Finding the pressure that gives Nb2W2Se7S (P3m1) a target mean nearest-neighbour distance

For Nb2W2Se7S (P3m1), which pressure brings the mean nearest-neighbour distance to 2.5191 Å, within 0.0010 Å? Each trial is an LDA calculation in VASP. The available settings are 0, 2, 4 and 8 GPa. There are no runs at any other setting.

First run, at 0 GPa: 2.5272 Å.

We know that pressure usually brings the atoms closer together. With the current value too high, that points to 2 GPa, and the run there gives 2.5197 Å.

That meets the target of 2.5191 Å within the tolerance, which ends the search.